This report tracks a search: we vary the biaxial strain in the (110) plane for PdSe2 (Pa-3) until its strain normal to the plane reaches -1.854 % within 0.200 %, calculating with PBEsol in SIESTA 5.4.2. We restrict the search to -1.5, -0.75, +0.75 and +1.5 %, since the setup allows runs at these settings only.

The first result is -0.899 %, at +0.75 %.

The last run leaves the value too high. It is known that a crystal that is stretched in a plane usually gets thinner across it. Accordingly, the next run takes +1.5 %, giving -1.760 %. The result matches -1.854 % within the tolerance, and the search stops after two runs.